## Locating a desired lattice parameter b among crystals of space group Pmc2_1

To find which of 10 crystals of space group Pmc2_1 has a lattice parameter b of 7.5615 Å within 0.0900 Å, I calculated the candidates one by one using the chgnet package at the CHGNet 0.3.0 level.

The mean atomic mass of each candidate is already known and is listed below.

```
candidate    mean atomic mass (u)
GaAlN2                      31.18
Pb2TeSe                    155.24
ZrIr2MoSi2                 104.63
ZnCdGeO4                    44.92
ZnCdSiO4                    38.55
AlInP2                      50.94
ZrHfPdPtSi2                104.56
ZrTiSi2                     48.82
AlGaAsP                     50.65
HfTiSi2                     70.63
```

Earlier results show a tendency among crystals of space group Pmc2_1: a higher mean atomic mass mostly goes with a larger lattice parameter b. This served as a guide for the choice.

A first calculation for GaAlN2 gave 5.5031 Å. To bring the value up, I chose ZrHfPdPtSi2, whose mean atomic mass is higher at 104.56 u. Its result was 7.5554 Å. That places the crystal within the tolerance, and the search among the candidates ended there.